I want the thickness of a hydrogen-capped film with (111) faces that brings the ionisation energy of Ge (diamond) to 4.818 eV, within 0.010 eV, and I find it through HSEsol calculations in VASP. For the structures, I used the result of a relaxation with PBE done before these runs. Only the following settings can be used for a run: 6.7, 10, 13.3 and 16.6 Å.

I start at 6.7 Å, which gives 5.064 eV.

Because the first run, at the end of the range, gave a value that was too high, I could only move in one direction. I chose 10 Å and obtained 4.906 eV.

The direction was right, but the step fell short, so the next run is at 13.3 Å. It yields 4.824 eV.

At 13.3 Å, the result is 4.824 eV, which meets the target. The search took three runs.

I collect all of the runs in the following table, in the order in which they were made.

```
thickness (Å)  ionisation energy (eV)
6.7                             5.064
10                              4.906
13.3                            4.824
```